# Matching a prescribed surface energy within a set of films with (10-10) faces that contain lead

One at a time, 8 films with (10-10) faces that contain lead are calculated with PBEsol in Quantum ESPRESSO until one gives a surface energy of 1.22 J/m² within 0.03 J/m². Previously calculated values of the mean nearest-neighbour distance for all candidates are collected in the table that follows.

| candidate | crystal structure | film | mean nearest-neighbour distance (Å) |
|---|---|---|---|
| Pb3Te2Se(10-10) | P-3m1 | 11.6 Å | 2.9993 |
| RhPb(10-10) | P6/mmm | 11.4 Å | 2.7268 |
| CdPbSe2(10-10) | P6_3mc | 7.3 Å | 2.6784 |
| LiGaPb2O6(10-10) | P-31m | 18.7 Å | 1.9963 |
| Pb(10-10) | hcp | 14.9 Å | 3.3434 |
| Pb4SeS3(10-10) | R-3m | 3.6 Å | 2.6590 |
| CdPbS2(10-10) | R-3m | 5.8 Å | 2.5607 |
| Pb6Te5Se(10-10) | P-3m1 | 11.7 Å | 3.0299 |

Among films with (10-10) faces that contain lead, a larger mean nearest-neighbour distance has mostly gone with a lower surface energy in earlier results. The choice of candidates follows this trend.

For Pb6Te5Se(10-10), the first candidate, the calculated surface energy is 0.43 J/m². Next is LiGaPb2O6(10-10), whose mean nearest-neighbour distance of 1.9963 Å is smaller. Its result is 1.21 J/m². Since this agrees with the target of 1.22 J/m², the search ends with this crystal.